Finding the biaxial strain in the (001) plane that sets the mean nearest-neighbour distance of Cr2FeS4 (spinel)

The goal is a mean nearest-neighbour distance of 2.329 Å for Cr2FeS4 (spinel), within 0.001 Å. We vary the biaxial strain in the (001) plane and calculate with PBE in VASP. Calculations are available only at -1.5, -1, -0.5 and 0 %.

Run one uses 0 % and gives 2.341 Å. So far the value is too high. The next setting is -1 %, chosen because stretching a crystal usually moves its atoms apart. It gives 2.329 Å. This is within the tolerance of the target, so the search stops.